The question here is which of 14 crystals of space group P-3m1 reaches an effective electron mass of 0.29 mₑ, within 0.01 mₑ. Candidates are calculated one after the other with PBEsol, using Quantum ESPRESSO 7.5. Earlier calculations give the band gap for every candidate, as shown in the following table.

| candidate | band gap (eV) |
|---|---|
| Rb4TiPtH12 | 0.82 |
| BaSr2O3 | 2.63 |
| BaPb2S3 | 1.09 |
| BaMg2As2 | 1.03 |
| Li2CuCl3 | 2.37 |
| Rb3BrCl2 | 4.43 |
| YScAl2O6 | 3.91 |
| YGa2InO6 | 1.92 |
| Sc2GaInO6 | 2.19 |
| CdPb2Se3 | 0.34 |
| Cs2PdC2 | 1.64 |
| SrAg2Se2 | 0.42 |
| Mg3P2 | 1.12 |
| SrCa2F6 | 6.99 |

Earlier results for crystals of space group P-3m1 show that those with a larger band gap mostly have a larger effective electron mass. This guides the choice of candidates.

YScAl2O6 is calculated first, with a result of 0.43 mₑ.

Too high, so the next choice is BaSr2O3, whose band gap is smaller (2.63 eV). The result is 0.53 mₑ.

Contrary to the rule of thumb, BaSr2O3 moved the result away from the target. The band gap alone does not decide the outcome, and the search goes on. To bring the result down, the search picks a crystal with a smaller band gap: Sc2GaInO6 (2.19 eV). It gives 0.29 mₑ.

The search stops here, since this crystal is the one that was looked for.